## Determination of the shear strain between [010] and [001] that gives Si3Ge3N8 (C2) a specified band gap

Calculations with HSE06@PBE in GPAW are used to find the shear strain between [010] and [001] at which the band gap of Si3Ge3N8 (C2) comes to 4.507 eV, to within 0.010 eV. The underlying structures are those obtained from an earlier relaxation with LDA. Calculations are available only at 0, +1.5, +3 and +4.5 %.

Starting at +1.5 %, the calculation gives 4.672 eV. Since the result exceeds the target and the direction of the dependence is not yet known, a further run follows at +3 %. The result there is 4.597 eV.

A straight line through the two most recent results suggests the target near +4.8 %. The closest available setting is at +4.5 %, and there the value is 4.502 eV. This result, 4.502 eV at +4.5 %, lies within the tolerance, and the search is concluded after three runs.